### Screening crystals of three elements by longitudinal speed of sound

Task: pick out, from 12 crystals of three elements, one with a longitudinal speed of sound of 4.67 km/s (within 0.10 km/s). The longitudinal speed of sound comes from r2SCAN runs in the unnamed plane-wave code, one crystal per run.

The table shows the volume per atom for every candidate, taken from earlier calculations.

| candidate | volume per atom (Å³) |
|---|---|
| Ga2InN3 (P-3m1) | 10.44 |
| RuWSi (half-Heusler) | 16.20 |
| Ir3Sn2S2 (R-3m) | 18.11 |
| ZnCdO2 (P-4m2) | 13.86 |
| Si3GeO8 (P2/m) | 8.16 |
| HfNbSi (P3m1) | 19.05 |
| TiNbAl2 (P4/mmm) | 16.40 |
| NiCu2Ag (P4/mmm) | 12.60 |
| Ga3AlAs4 (P-4m2) | 22.78 |
| In5As2P3 (I-4m2) | 26.82 |
| In4As3P (Pm) | 27.77 |
| AgRhRu2 (P3m1) | 14.47 |

We use a rule from earlier results for crystals of three elements. A larger volume per atom usually comes with a lower longitudinal speed of sound. This guides the choice. Our first choice is TiNbAl2. The calculation gives 6.91 km/s. The result is above the target. We move to Ga3AlAs4, with a larger volume per atom of 22.78 Å³. Its result is 5.28 km/s. Drawing a straight line through the last two results suggests a volume per atom of about 25.17 Å³. Next is In5As2P3, which comes nearest with 26.82 Å³. It returns 4.59 km/s. That is the crystal we wanted. It took three runs.